Which strain along [0001] under uniaxial stress gives MgO (P6_3/mmc) a volume per atom of 11.322 Å³, within 0.008 Å³? Calculations with rigid-ion Morse in LAMMPS will tell us. The runs available to us cover 0, +0.75, +1.5 and +2.25 %, and nothing in between.

Our first run is at 0 %, and it returns 11.301 Å³.

Here is the reasoning. The value is too low, and stretching a crystal usually gives it more volume. Following that, we pick +0.75 % and get 11.341 Å³.

So the search ends without a hit. 0 % and +0.75 % are neighbours, and 11.322 Å³ falls between their results, but neither is within the tolerance. The closer one is +0.75 %, at 11.341 Å³. A straight line between the two reaches 11.322 Å³ at about +0.39 %.